The aim is to find, among 12 crystals of two elements, a crystal whose electronic permittivity is 9.2 to within 0.2. Each candidate is calculated in turn with PBEsol using Quantum ESPRESSO.

The table below lists the minimum direct gap for each candidate, taken from earlier calculations.

| candidate | structure | minimum direct gap (eV) |
|---|---|---|
| Sc2O3 | R-3c | 4.31 |
| LiF | wurtzite | 7.59 |
| ZnF2 | P3_121 | 3.76 |
| CsH | rock salt | 2.07 |
| GeC5 | P3m1 | 2.49 |
| CaS | rock salt | 3.00 |
| BeO | zinc blende | 7.46 |
| Cs2S | P6_3/mmc | 2.37 |
| MgTe | NiAs type | 1.95 |
| LiCl | rock salt | 6.35 |
| HfO2 | I4_1/amd | 4.75 |
| SiC | wurtzite | 3.86 |

In earlier results for crystals of two elements, those with a larger minimum direct gap have mostly had a lower electronic permittivity, and this guides the choice here.

First up is GeC5, with a result of 7.3. As the result lies below the target, the search continues with MgTe, where the minimum direct gap is smaller at 1.95 eV, and obtains 9.2. Since this meets the target value 9.2, the search is finished.